For AlAgTe2 (I-42d), we want a mean nearest-neighbour distance of 2.673 Å (within 0.001 Å) and ask which biaxial strain in the (110) plane gives it. Calculations with MACE-MPA-0+D3(BJ) in MACE 0.3.16 were used to find out. Our choice was restricted to the settings we could actually run, which were -1.6, -0.8, 0, +0.8 and +1.6 %.

At -1.6 %, the result is 2.649 Å. Since stretching a crystal usually moves its atoms apart and our value was too low, it made sense to try 0 % next. That run gave 2.665 Å. Following a straight line through the two latest points, the target should be at roughly +0.80 %. At +0.8 %, the closest setting available, we get 2.669 Å. A straight line through the last two runs reaches the target at about +1.60 %. The nearest setting we can use is +1.6 %, and it gives 2.674 Å. This meets the target of 2.673 Å within the tolerance, which ends the search.